The aim is to find the biaxial strain in the (001) plane at which the band gap of FeF2 (rutile) reaches 1.255 eV, within 0.010 eV. Calculations with r2SCAN in GPAW are used to answer this. Because the runs were restricted to -1, 0, +1 and +2 %, intermediate settings are not considered here.

At 0 %, the initial calculation yields 1.235 eV. Because the value falls short of the target and one run gives no direction, the next calculation is made at +2 %, with the result 1.130 eV.

The last step went the wrong way, so the next run is made on the other side, at -1 %. The result is 1.285 eV. The target 1.255 eV falls between the results for -1 % and 0 %, which are adjacent settings. Both miss the tolerance. Closest: 0 %, at 1.235 eV. A straight line between the two results crosses the target near -0.4 %.